For Mg3Cd4Te6Se (Cm), we want a mean nearest-neighbour distance of 2.735 Å (within 0.001 Å) and ask which biaxial strain in the (001) plane gives it. Calculations with PBEsol in GPAW were used to find out. Only the settings -2, -1, 0, +1 and +2 % were possible for the runs.

At +1 %, the result is 2.742 Å. Our current value is too high. From physics we expect that stretching a crystal usually moves its atoms apart. Following that, we chose 0 %, and it gave 2.735 Å. This meets the target of 2.735 Å within the tolerance, which ends the search.